The question here is at which biaxial strain in the (001) plane the mean nearest-neighbour distance of CeO2 (fluorite) reaches 2.3405 Å, within 0.0020 Å. Calculations with r2SCAN in GPAW answer it. Keep in mind that we can only run the calculations at -1.5, -0.75, 0, +0.75 and +1.5 %, so the answer has to be one of those settings.

At 0 %, the starting point, the result is 2.3570 Å. The current result is too high, and stretching a crystal usually moves its atoms apart. Putting those two together, the next setting to try was -0.75 %. It gave 2.3488 Å.

If the value changed linearly, the target would be reached near -1.51 %. So the next run is at -1.5 %, the nearest setting available, giving 2.3408 Å. The run at -1.5 % gives 2.3408 Å, which is within the tolerance. That makes three runs altogether.